Sought is a crystal among 14 crystals of space group P-6m2 whose elastic constant C13 lies within 1 GPa of 26 GPa. Calculations use PET-MAD-S 1.6+D3(BJ) in UPET, one candidate after another. The formation energy of each candidate is known from earlier calculations:

| candidate | formation energy (eV/atom) |
|---|---|
| GaBN2 | 0.010 |
| MgZnSe2 | -1.022 |
| GaInSeS | -0.696 |
| Y5AlAs6 | -1.309 |
| MoTeSe | -0.507 |
| InSe | -0.670 |
| Y5AlP6 | -1.348 |
| Al4Se3S | -0.864 |
| GaTlTeSe | -0.356 |
| Ga4Se3S | -0.720 |
| Y4As2S3 | -1.950 |
| WTeSe | -0.330 |
| GaSe | -0.690 |
| Ga2SeS | -0.757 |

To choose the next candidate, use the trend seen earlier for crystals of space group P-6m2: those with a higher formation energy mostly have a lower elastic constant C13.

1. For GaSe, the first candidate, the calculation gives 10 GPa.
2. Since the value is too low, the search moves to a lower formation energy. The choice is Y5AlAs6 (-1.309 eV/atom), which gives 22 GPa.
3. Next comes Y5AlP6, whose formation energy of -1.348 eV/atom is nearest to -1.515 eV/atom, where a straight line through the last two results reaches the target. It gives 26 GPa.

Since this result meets the target within the tolerance, this crystal is the answer.